## Finding the biaxial strain in the (0001) plane that gives Na3ICl2 (P-3m1) a target maximum zone-centre phonon frequency without LO shift

The goal is the biaxial strain in the (0001) plane that brings the maximum zone-centre phonon frequency without LO shift of Na3ICl2 (P-3m1) to 205.94 cm⁻¹, within 0.40 cm⁻¹. We calculate with PET-MAD-S 1.6 in UPET 0.3.1. For this question, the data set offers runs at 0, +0.8, +1.6 and +2.4 % and nowhere else.

At 0 %, the first calculation yields 214.06 cm⁻¹. A value that is too high at the outermost setting leaves only one direction open. The search therefore tries +0.8 % next and obtains 211.36 cm⁻¹. A straight line through the two latest runs hits the target at roughly +2.41 %. At +2.4 %, the nearest available setting, the result is 205.66 cm⁻¹. This lies within the tolerance, so the search stops.